**Finding the biaxial strain in the (001) plane that gives KLaTi2O6 (Amm2) a desired volume per atom**

The aim here is to find the biaxial strain in the (001) plane at which KLaTi2O6 (Amm2) has a volume per atom of 11.65 Å³ to within 0.03 Å³. We address this with PBEsol in VASP 6.6.1. Runs are available at -2, -1, 0, +1 and +2 % and at no other settings.

Beginning at 0 %, we find 11.79 Å³. The value so far is too high. Since stretching a crystal usually gives it more volume, the next run moved to -2 %, which gave 11.49 Å³. A straight line through the last two runs reaches the target at about -0.9 %. The nearest available setting is -1 %, which gives 11.64 Å³. This meets the target of 11.65 Å³ within the tolerance, which concludes the search.

All of the runs described above are summarised in the following table, in chronological order.

```
strain (%)  volume per atom (Å³)
0                          11.79
-2                         11.49
-1                         11.64
```